Runs with PBEsol in VASP are used to find the pressure at which InCuO (Cmme) reaches a mean nearest-neighbour distance of 1.981 Å. A deviation of up to 0.001 Å is accepted. The settings available for runs are 0, 5, 10 and 15 GPa, and no others.

The first run, at 0 GPa, gives 1.992 Å. The current value is too high. The next setting follows from physics, because pressure usually brings the atoms closer together. We choose 5 GPa. It yields 1.987 Å.

Drawing a straight line through the last two results gives about 11.0 GPa. The nearest setting we can use is 10 GPa. There the value is 1.981 Å. The result lies within the tolerance. No further runs are needed.